### Finding a crystal among crystals that contain indium that has the wanted band gap

The aim is to find, among 11 crystals that contain indium, one with a band gap of 1.9 eV, within 0.1 eV. We calculate the band gap for one candidate at a time with HSE06 in VASP. The crystal structures were relaxed with PBE before these calculations.

For each candidate, the mean atomic mass is already available:

```
candidate,structure,mean atomic mass (u)
In4Sb3As,P-43m,112.44
In4AsN3,P-43m,72.03
In2AsP,Cm,83.88
InCuTe2,P3m1,108.39
GaInAsP,I2_12_12_1,72.61
Y3InN4,R-3m,54.70
AlIn3As4,P-43m,83.89
Ga3InP4,P3m1,55.99
Y2InN3,Immm,55.78
Al3InSb4,P-43m,85.35
GaInSe2,I222,85.62
```

The choice is guided by earlier results for crystals that contain indium, where the band gap is mostly smaller when the mean atomic mass is higher.

The first candidate is InCuTe2, with a band gap of 0.0 eV. The result is below the target, so the next candidate should have a lower mean atomic mass. Ga3InP4, with 55.99 u, comes out at 1.6 eV. Since that is too low, we pick Y3InN4, whose mean atomic mass is lower at 54.70 u. Its result is 1.9 eV. This crystal is the one we were after, and the search ends.